# Picking one of the films that contain titanium by its work function

We look for a work function of 4.28 eV, within 0.05 eV, among 9 films that contain titanium. Each candidate is calculated in turn with RPBE in SIESTA 5.4.2.

Here are the mean nearest-neighbour distances of all candidates, taken from earlier calculations.

| candidate | crystal structure | film | mean nearest-neighbour distance (Å) |
|---|---|---|---|
| TiRe(010) | – | 9 Å, Ti at the surface | 2.650 |
| TiAlRe2(010) | – | 9 Å, Al at the surface | 2.637 |
| ZrTiC2(001) | – | 9 Å, Ti at the surface | 2.193 |
| Ti3Al(10-10) | – | 10 Å, Al at the surface | 2.822 |
| Ti7C2N5(001) | C2/m | 13.2 Å | 2.056 |
| Ti2O3(0001) | R-3c | 4.6 Å | 1.895 |
| TiMoN2(11-20) | P-6m2 | 3.5 Å | 1.990 |
| TiMo2N3(101) | – | 8 Å, Ti at the surface | 1.970 |
| TiNbRe2(010) | – | 9 Å, Nb at the surface | 2.658 |

To choose among the candidates, we use what earlier results show for films that contain titanium: a larger mean nearest-neighbour distance mostly comes with a larger work function.

The search begins with Ti2O3(0001), whose work function is 3.06 eV.

Since the value lies below the target, we take TiAlRe2(010), whose mean nearest-neighbour distance is larger at 2.637 Å. Its result is 4.31 eV.

So this crystal meets the target 4.28 eV, and no further candidates need to be checked.